## Finding the share of In replaced by Zn at which In2SbAs (P3m1) reaches the wanted lattice parameter c

I wanted to find the share of In replaced by Zn at which In2SbAs (P3m1) has a lattice parameter c of 7.3080 Å (tolerance 0.0070 Å), so I ran SevenNet with SevenNet-0 at several settings. Any run I do has to be at one of 0, 5.56, 12.5 and 25 %, as no other settings are possible.

Starting at 0 %, I got a value of 7.4501 Å. The value from my first run was too high, and that run had used the last setting available in that direction. That left one side only, so I tried 12.5 % and got 7.3655 Å. Following a straight line through the last two results, I expected the target near 21.0 %. So I tried 25 %, the nearest setting, and got 7.3079 Å. This is close enough to 7.3080 Å, and the search ended with that run.